Using GPAW at the HSE06@PBE level, we calculate the band gap of 11 crystals that contain lithium one at a time until a value of 2.66 eV, within 0.20 eV, is found. The calculations employ structures relaxed in advance with PBE+D3(BJ).

Known values of the mean atomic mass for all candidates are summarised as follows.

| candidate | mean atomic mass (u) |
|---|---|
| LiH3CO3 (Pna2_1) | 9 |
| LiLaO2 (P4/mmm) | 44 |
| LiS2ClO2 (Imm2) | 23 |
| LiPH2O2 (C2/m) | 12 |
| LiGaNCl (R3m) | 32 |
| LiICl2 (R-3m) | 51 |
| LiInI2Br2 (P2/m) | 89 |
| Li4I2O (I4/mmm) | 43 |
| LiAgAu2Br8 (P-1) | 96 |
| LiAgAu2Cl8 (P-1) | 66 |
| RbLiBr2O8 (R3m) | 32 |

Among crystals that contain lithium, previous calculations show that a higher mean atomic mass generally accompanies a smaller band gap. The selection is informed by this correlation.

We begin with LiGaNCl, for which the band gap is 3.65 eV. Since the result lies above the target, the next candidate should have a higher mean atomic mass. The choice is LiLaO2 (44 u), giving 2.56 eV. This crystal thus satisfies the target, and the search ends after two runs in total.